Which of 8 crystals of space group P-43m that contain nitrogen has a volume per atom of 14.12 Å³, within 0.30 Å³? We calculate the volume per atom with CHGNet 0.3.0 in the chgnet package, one candidate at a time. The table below lists the mean atomic mass of each candidate, which is already known.

```
candidate  mean atomic mass (u)
GaAl3N4                      26
Ga4AsN3                      49
Ga4SbN3                      55
Ga3AlN4                      37
In4AsN3                      72
Ga4PN3                       44
Ga4As3N                      65
Ga4P3N                       48
```

Earlier results for crystals of space group P-43m that contain nitrogen show that those with a higher mean atomic mass mostly have a larger volume per atom. We use this to guide the choice.

1. The first candidate is Ga4P3N, and its volume per atom comes out as 18.31 Å³.
2. The result is above the target. We therefore pick a crystal with a lower mean atomic mass, GaAl3N4 (26 u), and get 10.90 Å³.
3. A linear estimate gives a mean atomic mass of about 36 u for the target. The nearest remaining candidate is Ga3AlN4 (37 u), which gives 11.41 Å³.
4. The result is below the target. We therefore pick a crystal with a higher mean atomic mass, Ga4PN3 (44 u), and get 14.29 Å³.

That meets the target of 14.12 Å³ within the tolerance, so this is the crystal we wanted.